Crystals that contain tellurium: screening by mean nearest-neighbour distance

Among 15 crystals that contain tellurium, one with a mean nearest-neighbour distance of 2.8612 Å within 0.0200 Å is sought. MACE-MPA-0 calculations in MACE treat one candidate at a time. The mean atomic mass is already known for each candidate:

| candidate | structure | mean atomic mass (u) |
|---|---|---|
| Cd3Pb3Te5S | Pmmm | 135.74 |
| FeCoTe2 | Imm2 | 92.49 |
| Sr4GeTe4Se | R3m | 101.25 |
| TaTe4 | P4/mcc | 138.27 |
| GaAuTe2 | P3m1 | 130.47 |
| CdHg2Te3 | C2 | 149.40 |
| Ba6SiTeN2 | P-6m2 | 100.77 |
| Mg2ZnCdTe4 | Cm | 92.10 |
| HfTiTe4 | P-4m2 | 122.79 |
| Hg5PbTe5Se | P3m1 | 160.59 |
| Mg3HgTe4 | R3m | 97.99 |
| PbTe | CsCl type | 167.40 |
| SnPb2Te2Se | P-3m1 | 144.55 |
| AlCuTe2 | R3m | 86.43 |
| AlAuTeSe | P4mm | 107.63 |

Earlier results for crystals that contain tellurium show that those with a higher mean atomic mass mostly have a larger mean nearest-neighbour distance. This trend guides the choice of candidates, and it applies only to crystals that contain tellurium. The search begins with SnPb2Te2Se, whose mean nearest-neighbour distance comes out at 3.1712 Å. This is too high, so a crystal with a lower mean atomic mass is next: AlAuTeSe, with 107.63 u. It gives 2.6840 Å. A straight line through the last two results puts the target at a mean atomic mass of about 121.06 u. HfTiTe4 comes nearest among those left (122.79 u) and gives 2.8750 Å. This crystal is the one sought, and the search ends after three runs.